This report covers a search among 11 crystals that contain indium for a Young's modulus of 66.0 GPa within 5.0 GPa. Each candidate is calculated separately with MACE-MPA-0 in MACE.

For each candidate, the mean nearest-neighbour distance from earlier calculations is as follows.

```
candidate     structure  mean nearest-neighbour distance (Å)
Cr4InAuSe8        F-43m                                 2.56
Mg2GaIn3O8         R-3m                                 2.06
Al2In2SbAs2P         Pm                                 2.50
AlInP2            P-6m2                                 2.52
YAlInN3            P3m1                                 2.24
In3CoCu            P3m1                                 2.65
InAuSe2            P3m1                                 2.61
Ga3InB2P6            C2                                 2.15
Ga2In2Sb3As         R3m                                 2.68
Sc6InN7            C2/m                                 2.22
GaInSbAs           Pmm2                                 2.62
```

In earlier results for crystals that contain indium, mean nearest-neighbour distances and Young's moduli mostly moved in opposite directions: a larger mean nearest-neighbour distance, a lower Young's modulus. This trend guides the selection here. YAlInN3 is calculated first and gives 179.6 GPa. Too high. Moving to a larger mean nearest-neighbour distance, AlInP2 (2.52 Å) is calculated and yields 67.8 GPa. This is the crystal that was looked for, and the search ends.